The question is which of 11 crystals that contain phosphorus has a band gap of 1.752 eV, within 0.080 eV. The band gap is calculated with r2SCAN in the unnamed plane-wave code, one candidate at a time.

The mean atomic mass is already known for every candidate, as listed below.

\begin{tabular}{lr}
\hline
candidate & mean atomic mass (u) \\
\hline
AlInP2 (Cm) & 50.94 \\
Zn2CdSb2P4 (P-42m) & 67.84 \\
HfTiSbP (P-6m2) & 94.77 \\
ZrHfGa2P4F2 (Imm2) & 57.11 \\
Be2Pb2As3P (R3m) & 86.02 \\
SnP2H5CI3 (Amm2) & 48.20 \\
Cs4CdAsP (R3m) & 107.14 \\
Li3PO4 (Pnma) & 14.47 \\
IrP3 (Im-3) & 71.29 \\
Al6As5P (Cm) & 47.29 \\
Mo3P (I-42m) & 79.71 \\
\hline
\end{tabular}

For crystals that contain phosphorus, previous results suggest that the mean atomic mass and the band gap tend to move in opposite directions. So a candidate with a higher mean atomic mass is likely to have a smaller band gap.

First up is Be2Pb2As3P, with a band gap of 0.000 eV.

The result is below the target, so I moved to a crystal with a lower mean atomic mass, namely Zn2CdSb2P4 (67.84 u). That gives 0.000 eV.

To bring the value up, the next candidate needs a lower mean atomic mass. That is Al6As5P, with 47.29 u, which gives 1.804 eV.

So this crystal is the one, found after three runs.